**Matching a given defect formation energy among point defects in crystals that contain tantalum**

Which of 10 point defects in crystals that contain tantalum has a defect formation energy of 8.0 eV, within 0.5 eV? To answer this, the defect formation energy is computed for each candidate in turn, with PBE in VASP. For each candidate, the maximum shift of a host atom has been determined in earlier calculations:

| candidate | crystal structure | defect | max. shift of a host atom (Å) |
|---|---|---|---|
| KLiTa2O6 | Pmm2 | Ta vacancy, cell of 29 atoms | 1.92 |
| TaNbC2 | P-6m2 | Nb-on-Ta antisite, cell of 36 atoms | 0.01 |
| TiTaC2 | Pmm2 | Ta vacancy, cell of 31 atoms | 0.29 |
| Hf2TaNbN4 | P3m1 | N vacancy (next to 3 Hf and 3 Ta), cell of 31 atoms | 0.04 |
| Ta3NbC4 | P-6m2 | Ta vacancy (site 2 of 2), cell of 31 atoms | 0.11 |
| TaNb2Ru9 | P4/mmm | Ru vacancy (site 3 of 4), cell of 23 atoms | 0.08 |
| ZrTa2C3 | P-3m1 | C vacancy (next to 3 Ta and 3 Zr), cell of 23 atoms | 0.08 |
| TaW | Cmmm | Ta-on-W antisite, cell of 32 atoms | 0.03 |
| TaInO4 | P2/c | Ta vacancy, cell of 23 atoms | 0.35 |
| Sr2TiTaO6 | P4/mmm | Ta interstitial, cell of 31 atoms | 0.48 |

In selecting candidates, use was made of the observation that point defects in crystals that contain tantalum with a larger maximum shift of a host atom mostly have a higher defect formation energy, according to earlier results.

The search begins with the Ta vacancy in KLiTa2O6, which gives 13.6 eV. The value exceeds the target. The next candidate therefore has a smaller maximum shift of a host atom: the Ta interstitial in Sr2TiTaO6, at 0.48 Å, which gives 8.1 eV. Its value lies within the tolerance, and it is thus the crystal sought.